At which biaxial strain in the (001) plane does the electron mean free path at 300 K of TiC (rock salt) reach 18.8 nm, within 0.3 nm? Calculations with r2SCAN in the unnamed code answer this. Only the values -1.2, 0, +1.2 and +2.4 % can be sampled in the calculations.

The first run, at -1.2 %, gives 24.9 nm. Run one used the outermost setting, and the value came out too high. The remaining settings are all on one side. The search moved to 0 %. This run gave 23.2 nm.

The last two runs, joined by a straight line, point to about +3.1 %. At +2.4 %, the nearest available setting, the result is 18.9 nm. This is within the tolerance of the target. The search ends here.